At which biaxial strain in the (11-20) plane does WO3 (P6/mmm) have a volume per atom of 14.5 Å³, within 0.1 Å³? To find out, we run HSE06 calculations in the unnamed code at several settings. Calculations are available only at -2.4, -1.2, 0, +1.2 and +2.4 %, so the answer has to be chosen from among these settings.

The first run, at 0 %, gives 14.8 Å³. We know that stretching a crystal usually gives it more volume. With the value so far too high, this tells us to continue with -2.4 %, and that run yields 14.2 Å³.

Taking the last two runs as points on a straight line puts the target at roughly -1.2 %. Running at -1.2 %, as near to that as the settings allow, gives 14.5 Å³. Since this lies within the tolerance of the target value, we stop here, having made three runs in total.